This section determines, by r2SCAN calculations in the unnamed plane-wave code, the strain along [0001] under uniaxial stress that brings the mean nearest-neighbour distance of Si2Ge3Sn (P3m1) to 2.4228 Å within 0.0010 Å. Only the settings -1, -0.5, 0, +0.5 and +1 % can be computed.

The search begins at 0 %, where the value obtained is 2.4328 Å.

The current result is too high, and stretching a crystal usually moves its atoms apart. The search therefore moves to −1 %. Result: 2.4230 Å.

The result lies within the tolerance, so the search ends here.